Task: find the strain along [010] under uniaxial stress at which Nb2O5 (P2/m) has a density of 4.62 g/cm³ ± 0.01 g/cm³, using PBEsol in Quantum ESPRESSO. Runs can be done only at -3, -2, -1 and 0 %.

We start at 0 % and obtain 4.59 g/cm³. So far the result is too low, and stretching a crystal usually lowers its density. The search therefore moves to -2 % and obtains 4.65 g/cm³. A straight line through the last two results points to roughly -1.0 %. We take -1 %, the nearest setting available, and get 4.62 g/cm³. The result is close enough to 4.62 g/cm³, and the search ends here.